**Setting the volume per atom of Si5GeN8 (Cc) by varying the strain along [100] under uniaxial stress**

For Si5GeN8 (Cc), we look for the strain along [100] under uniaxial stress that brings the volume per atom to 10.76 Å³, within 0.01 Å³. The runs are done with PBEsol in VASP. Runs can only be done at -2.4, -1.6, -0.8 and 0 %. Nothing in between is available.

Starting at −1.6 %, the calculation returns 10.73 Å³. The value so far is too low. Since stretching a crystal usually gives it more volume, the next run moves to 0 %, which gives 10.81 Å³. A straight line through the two latest runs crosses the target at about −1.00 %. The run at −0.8 %, nearest to this, gives 10.77 Å³. That is close enough to the target of 10.76 Å³, so the search stops here after three runs.